# Search over share of S replaced by Te for the density of states near the Fermi level of TaWS4 (single layer)

Question: at which share of S replaced by Te does the density of states near the Fermi level of TaWS4 (single layer) reach 0.47 states/eV per atom, within 0.01 states/eV per atom? The answer is obtained from LDA+SOC calculations in GPAW. Structures: relaxed with r2SCAN prior to the calculations reported here. Calculations are available only at 0, 25, 50, 75 and 100 %.

Run 1: 0 %, result 0.43 states/eV per atom.

The value from the first run, taken at the outermost setting, was too low. This left one side of the range open, and 25 % was tried next, with the result 0.47 states/eV per atom. The deviation from the target 0.47 states/eV per atom is within the tolerance, so the search stops here.